**Among crystals of three elements: a crystal with a target maximum zone-centre phonon frequency without LO shift**

Here, 16 crystals of three elements are candidates. One of them should have a maximum zone-centre phonon frequency without LO shift of 376 cm⁻¹, within 40 cm⁻¹. The candidates are calculated one by one with GAM, using VASP.

The mean nearest-neighbour distance of each candidate is known from earlier calculations. The values are listed below.

\begin{tabular}{lrr}
\hline
candidate & structure & mean nearest-neighbour distance (Å) \\
\hline
IrGeP & Pmn2\_1 & 2.34 \\
TaAl3Ni2 & P4/mmm & 2.55 \\
AlCuPd2 & I4/mmm & 2.65 \\
AlCuS2 & P6\_3/mmc & 2.23 \\
AlCuRu2 & Heusler & 2.59 \\
SrRhAs & P6\_3/mmc & 2.76 \\
AlWO4 & C2/m & 1.92 \\
AgPN2 & I-42d & 1.86 \\
SrRu2O6 & P-31m & 2.02 \\
SrIrAs & P6\_3/mmc & 2.75 \\
SrCa2Te3 & P-3m1 & 3.29 \\
ZnSnO3 & I4/mcm & 2.09 \\
SrB2C2 & I4/mcm & 1.82 \\
Mg6Se5S & C2/m & 2.70 \\
SrCa2Se3 & P-3m1 & 3.06 \\
NiPt2Sn & P4/mmm & 2.80 \\
\hline
\end{tabular}

It has been found for crystals of three elements that, where the mean nearest-neighbour distance is larger, the maximum zone-centre phonon frequency without LO shift is mostly lower. This guides the search.

The first candidate is SrCa2Se3. Its maximum zone-centre phonon frequency without LO shift comes out as 231 cm⁻¹. This is too low. So a crystal with a smaller mean nearest-neighbour distance is taken next: NiPt2Sn, with 2.80 Å. It gives 209 cm⁻¹. Against the rule of thumb, NiPt2Sn led away from the target. Clearly, the mean nearest-neighbour distance does not decide everything. Further candidates are tried. To bring the result up, we choose AlCuRu2, whose mean nearest-neighbour distance is smaller at 2.59 Å. The calculation gives 353 cm⁻¹. This crystal is accordingly the one looked for, and no further crystals are examined.